The aim here is to find the thickness of a hydrogen-capped film with (110) faces at which SiC (zinc blende) attains a band gap of 1.977 eV, to within 0.010 eV. The answer comes from calculations with LDA, run in GPAW. The atomic positions and cell shapes come from a prior relaxation at the PBEsol level. Calculations are available only at the following settings: 4.6, 6.2, 7.7 and 9.3 Å.

At 6.2 Å, the starting point, the calculation returns 2.372 eV. The result is too high. To learn which way the value moves, a second calculation is made at 9.3 Å, which returns 1.956 eV.

The results at 6.2 Å and 9.3 Å bracket the target. A run at 7.7 Å, which lies between them, yields 1.980 eV. This meets the target within the tolerance, and three runs were needed in all.

The following table summarises each of these runs in turn, from the first to the last.

\begin{tabular}{lr}
\hline
thickness (Å) & band gap (eV) \\
\hline
6.2 & 2.372 \\
9.3 & 1.956 \\
7.7 & 1.980 \\
\hline
\end{tabular}